Among films with (100) faces, a crystal with the wanted ionisation energy

Which of 13 films with (100) faces has an ionisation energy of 7.0 eV, within 0.2 eV? To answer this, we run PBEsol calculations in VASP, one candidate at a time.

Each candidate's band gap is known from earlier calculations. The values are as follows.

| candidate | crystal structure | film | band gap (eV) |
|---|---|---|---|
| Pb3TeSeS(100) | I4mm | 4.4 Å | 1.32 |
| In3SbP2(100) | I-4m2 | 4.3 Å | 1.01 |
| Sn4PbTe4Se(100) | I4/mmm | 8.8 Å | 0.24 |
| TiO2(100) | P2_1/c | 4.7 Å | 2.40 |
| Al2GaInN4(100) | I-4 | 9.1 Å | 0.45 |
| ZnSiO3(100) | C2/m | 5.9 Å | 2.55 |
| ScInN2(100) | C2/m | 13.7 Å | 1.48 |
| Ga2AsN(100) | Pmn2_1 | 3.6 Å | 1.97 |
| NaAlSi(100) | P4/nmm | 4.1 Å | 0.39 |
| RbLiS(100) | P4/nmm | 13.1 Å | 2.31 |
| Zn6TeSe3S2(100) | C2 | 6.0 Å | 1.65 |
| Mg2SiSnO6(100) | – | 10 Å, Sn at the surface | 2.32 |
| Cd2HgF6(100) | Immm | 3.8 Å | 2.45 |

The choice follows a trend from earlier results. In films with (100) faces, the ionisation energy is mostly higher when the band gap is larger.

For the first candidate, In3SbP2(100), we obtain 4.8 eV. Since the last value is too low, the next candidate is RbLiS(100), with a larger band gap of 2.31 eV. We obtain 3.9 eV. The rule of thumb fails for RbLiS(100), whose result lies further from the target. Clearly the band gap does not tell the whole story, and the search goes on. With the result below the target, we turn to a larger band gap. The candidate ZnSiO3(100) has a band gap of 2.55 eV and gives 6.9 eV. This matches 7.0 eV within the tolerance, so the search ends here after three runs.